We want a crystal among 12 crystals that contain nitrogen whose mean nearest-neighbour distance is 2.2043 Å to within 0.0200 Å. Each candidate is calculated separately with PBE in VASP. Known values of mean atomic mass for all candidates:

```
candidate	structure	mean atomic mass (u)
B4AsN3	Cm	20
AlIn2As2N	Cm	70
ZrAlN2	P-3m1	37
AlAuN2	R3m	63
ZrHf2Nb2N5	R3m	70
Al2B3PN4	Imm2	17
Zr2HfCN2	C2/c	67
Co2Cu2N	P4/mmm	52
CrRuCN	R3m	45
AlBSbN	Pmm2	43
Tl3Se3N	R3m	123
Al3SbPN	P3m1	41
```

Earlier calculations on crystals that contain nitrogen show mean atomic masses and mean nearest-neighbour distances rising mostly together: a higher mean atomic mass tends to come with a larger mean nearest-neighbour distance. The search relies on this.

1. We begin with AlBSbN. Its mean nearest-neighbour distance comes out as 1.9016 Å.
2. The last result is below the target, so AlIn2As2N follows, whose mean atomic mass of 70 u is higher. It yields 2.2077 Å.

This is the crystal the search was looking for. It took two runs.